Setting the Fermi velocity of FeNiPt (P3m1) by adjusting the biaxial strain in the (0001) plane

This page records a search for the biaxial strain in the (0001) plane at which the Fermi velocity of FeNiPt (P3m1) comes to 3.4 ×10⁵ m/s, with a tolerance of 0.1 ×10⁵ m/s. All runs use optB86b-vdW in VASP 6.6.1. The set of possible runs is fixed: 0, +1, +2 and +3 %.

The first run, at +1 %, gives 3.8 ×10⁵ m/s. Too high, then, and with one run there is no telling which direction helps. A run at +3 % follows and yields 3.4 ×10⁵ m/s. This meets the target of 3.4 ×10⁵ m/s within the tolerance, so no further runs are needed.